### Searching crystals of space group P-1 for a wanted formation energy

Among 12 crystals of space group P-1, the one with a formation energy of -2.213 eV/atom is to be found, to within 0.090 eV/atom. The candidates are calculated one at a time in VASP with PBE. The volume per atom of each candidate is known from earlier calculations and is listed in the following table.

```
candidate     volume per atom (Å³)
ZrHf2TiO8                    12.28
YSc4Al4InN10                 10.86
Nd2Mn6Rh6P7                  14.12
Sr5Sb2PO12                   14.12
Al2SnO5                      10.97
AlInAg2O4                    13.25
Tb2Mn14Ga3C2                 13.10
Zn5CoRh2                     14.46
ZrSiGe2O8                    10.11
Cr3SnAs7                     21.85
ZnAgP2HO7                    11.81
CsSb2S4                      31.91
```

From earlier results it is known that, for crystals of space group P-1, the formation energy is mostly higher when the volume per atom is larger. This rule, which is limited to crystals of space group P-1, is followed here.

1. First, Tb2Mn14Ga3C2 is calculated, and a value of -0.129 eV/atom is found.
2. The value is too high. The next candidate is therefore ZrSiGe2O8, whose volume per atom of 10.11 Å³ is smaller, and -2.212 eV/atom is found for it.

This crystal is therefore the one that was looked for, and the search is complete.